For TaNb2N3 (R32), the task is to find the biaxial strain in the (0001) plane at which the density comes to 11.089 g/cm³, give or take 0.040 g/cm³. The runs were done with PBEsol in GPAW 26.7.0. One thing to be aware of is that the setting cannot be varied freely. Runs are possible at -3, -2, -1 and 0 % and at no other values.

I started at −2 %, which gives 11.009 g/cm³.

The current result is too low, and stretching a crystal usually lowers its density. Putting those two together, the next setting to try was −3 %. It gave 11.190 g/cm³.

No setting hits the target. The results for −3 % and −2 %, which are neighbours in the range, bracket 11.089 g/cm³, but neither is within the tolerance. The closer of the two is −2 %, at 11.009 g/cm³. A straight line between them reaches 11.089 g/cm³ at about −2.4 %.